**Search over biaxial strain in the (001) plane for a chosen mean nearest-neighbour distance in Zn8Cu5 (I-43m)**

Runs with PET-OMat-S in UPET 0.3.1 are used to locate the biaxial strain in the (001) plane at which the mean nearest-neighbour distance of Zn8Cu5 (I-43m) equals 2.532 Å, within 0.001 Å. The calculations can be done at -1, -0.5, 0, +0.5 and +1 % and at no other settings.

At 0 % the first run gives 2.538 Å. With the value too high, -0.5 % is taken next, since stretching a crystal usually moves its atoms apart. Obtained: 2.532 Å. The target was 2.532 Å, and this result is within tolerance. Done.